The target is a strain normal to the plane of -0.879 % for GaInSeS (P3m1), within 0.200 %. The corresponding biaxial strain in the (0001) plane is located by a sequence of PBE+D3(BJ) calculations in GPAW. Calculations can be carried out only at -2.4, -1.2, +1.2 and +2.4 %.

At -2.4 %, the first calculation yields 1.522 %. The current value is too high. It is known that a crystal that is stretched in a plane usually gets thinner across it. The search therefore moves to -1.2 %, which yields 0.776 %. From a linear estimate based on the last two runs, the target lies at about +1.5 %. The next run is therefore made at +1.2 %, the nearest available setting, and gives -0.805 %. This value meets the target of -0.879 % within the tolerance, and no further run is needed.